Which of 15 crystals that contain zinc has a density of 6.517 g/cm³, within 0.100 g/cm³? The density is calculated for one candidate at a time with MACE-MPA-0 in MACE.

We already know the mean atomic mass of each candidate. These values are listed here.

```
candidate       structure  mean atomic mass (u)
TiZn2SiO6              R3                 30.27
Ce2Zn17              R-3m                 73.25
Zn3AsP               Pmm2                 60.41
HgZnTe2              P3m1                130.29
ZnSnAs2             I-42d                 83.48
Zn12WMo              R-3m                 76.02
Mg3Zn2O5             R-3m                 28.37
LaZn2AsC             P4mm                 71.32
Mg2Zn2AgAu          P-6m2                 80.70
Mg2ZnCd3Te2Se4         Cm                 85.19
Zn2SeS             Pmc2_1                 60.45
Sc2ZnGeO6           P-6m2                 32.39
MgZnSe2            P6_3mc                 61.91
MgZn4S5               I-4                 44.61
ScZn2Al3O8           R-3m                 27.48
```

Earlier results for crystals that contain zinc show that those with a higher mean atomic mass mostly have a higher density. This rule guides the choice of the next candidate.

The first candidate is Mg2ZnCd3Te2Se4. Its density comes out as 4.698 g/cm³. The result is below the target. The next choice is a crystal with a higher mean atomic mass: HgZnTe2, at 130.29 u. It gives 6.508 g/cm³. The result lies within the tolerance around the target, which makes this crystal the answer to the search.